The task: among 8 crystals of two elements, find one with a band gap of 1.7 eV, give or take 0.1 eV. Each candidate is calculated separately with rSCAN, using VASP. The structures used here were relaxed beforehand with HSE06+D3. For every candidate the mean atomic mass is already known. Here it is:

| candidate | mean atomic mass (u) |
|---|---|
| RuO4 (C2/c) | 33.0 |
| CS2 (Pa-3) | 25.4 |
| MoS2 (R3m) | 53.4 |
| Se2C (Pa-3) | 56.7 |
| CO2 (Pa-3) | 14.7 |
| SnI3 (R-3) | 124.9 |
| SiI3 (R-3) | 102.2 |
| Te2C (Pa-3) | 89.1 |

This trend holds for crystals of two elements in earlier results: a higher mean atomic mass mostly comes with a smaller band gap. It helps us decide which candidate to try.

We start with Se2C, which gives 2.9 eV. Too high a result points to a higher mean atomic mass, and Te2C, at 89.1 u, is calculated next, yielding 1.7 eV. So this crystal is the one we were looking for.